### What share of Ge replaced by Si gives Ge3N4 (Fd-3m) the lattice parameter a we are after

The aim was a lattice parameter a of 8.0781 Å for Ge3N4 (Fd-3m), within 0.0200 Å, by adjusting the share of Ge replaced by Si. All runs were PBEsol calculations in VASP. The calculations can only be run at 0, 33.3, 66.7, 83.3 and 100 %.

To begin with I did a run at 83.3 % and got 7.8304 Å. Too low, then, though from one point there's no telling which way to go. I therefore did a second run at 33.3 %, which came out at 8.0727 Å. That falls within the tolerance, so no further runs were needed.